Which of these 11 crystals of space group R-3m has a maximum zone-centre phonon frequency without LO shift of 649 cm⁻¹, within 20 cm⁻¹? I answered this with SevenNet-l3i5 calculations in SevenNet, one candidate after another.

The bulk modulus of each candidate is known from earlier calculations:

| candidate | bulk modulus (GPa) |
|---|---|
| FePdSi4 | 138.28 |
| Ta2Al3Co | 169.11 |
| Nb2CO | 153.47 |
| Gd2SeS | 73.99 |
| Zr4TiO10 | 234.89 |
| GeSb2S4 | 27.39 |
| Au2C3I | 118.67 |
| SrSnF4 | 67.70 |
| Cu3Ag2 | 114.70 |
| Cd2AuPtGe2 | 53.94 |
| MgGeO2 | 185.59 |

Earlier results for crystals of space group R-3m show that those with a higher bulk modulus mostly have a higher maximum zone-centre phonon frequency without LO shift. I use this to guide the choice.

1. The first candidate is GeSb2S4, and its maximum zone-centre phonon frequency without LO shift comes out as 361 cm⁻¹.
2. The result is too low. Next is Cu3Ag2, whose bulk modulus is higher at 114.70 GPa, and it gives 247 cm⁻¹.
3. The rule of thumb fails for Cu3Ag2: the result moved away from the target. Clearly the bulk modulus is not all that matters. I keep searching. To bring the value up I go to a higher bulk modulus: Zr4TiO10 at 234.89 GPa gives 642 cm⁻¹.

This crystal meets the target within the tolerance, and I stopped after three runs.